I want to find the strain along [100] under uniaxial stress at which InAlSb2 (P-4m2) has a mean nearest-neighbour distance of 2.7467 Å, within 0.0005 Å. For this, I run PBE calculations in GPAW 26.7.0. My calculations are restricted to the settings -1, -0.5, 0, +0.5 and +1 %, so I cannot evaluate any value in between.

I begin with a run at 0 % and obtain 2.7437 Å.

So far the value is too low. It is known that stretching a crystal usually moves its atoms apart. I therefore choose +1 % as the next setting and obtain 2.7466 Å. This is close enough to 2.7467 Å, so no further run is needed.